Following the density of MoSiSn (P3_212) as the biaxial strain in the (0001) plane changes, up to the target value

Here the task is to find which biaxial strain in the (0001) plane gives MoSiSn (P3_212) a density of 8.350 g/cm³, within 0.010 g/cm³, and MACE-MPA-0 calculations in MACE do the work. What we have to work with is a fixed set of settings, namely -3, -2, -1 and 0 %.

Our opening run at 0 % yields 8.266 g/cm³. The value so far is too low, and since stretching a crystal usually lowers its density, the next setting to try is -1 %, which gives 8.346 g/cm³. This lands close enough to 8.350 g/cm³, so we are done after two runs.